Which of 8 crystals that contain lead has a Young's modulus of 51.12 GPa, within 6.00 GPa? I calculate the Young's modulus one candidate at a time with MACE-MPA-0 in MACE 0.3.16.

Known volumes per atom from earlier calculations, one per candidate:

| candidate | structure | volume per atom (Å³) |
|---|---|---|
| CuPbS2 | P4/mmm | 20.89 |
| SrSiGePbO6 | Pmmm | 11.07 |
| Ge3Sn4Pb3 | Imm2 | 33.59 |
| BaTiSnPbO6 | Imm2 | 15.19 |
| BaZr2PbO6 | Cmcm | 15.11 |
| MnPbTe2 | C2/m | 29.76 |
| MnCu2PbS4 | I-42m | 20.94 |
| Sc2HfPbO6 | Pmn2_1 | 12.75 |

For crystals that contain lead, earlier results show volume per atom and Young's modulus mostly moving in opposite directions: a larger volume per atom usually means a lower Young's modulus. I pick candidates accordingly. First, Ge3Sn4Pb3: 24.51 GPa. Below the target, so the next candidate should have a smaller volume per atom. MnPbTe2, at 29.76 Å³, gives 49.72 GPa. This crystal fits the requirement. Search complete.